This section reports on a search for the thickness of a film with (10-10) faces at which InAs (wurtzite) attains a band gap of 0.41 eV, with a tolerance of 0.05 eV. All runs use PBEsol in VASP. The runs are restricted to 3.7, 7.4, 11.2 and 14.9 Å, and no other settings are available.

The initial run was made at 11.2 Å and produced 0.58 eV. The result lies above the target. Since one run alone does not indicate the direction of change, a further calculation was performed at 14.9 Å. It gave 0.41 eV. This value agrees with the target of 0.41 eV within the tolerance, and the search ends here.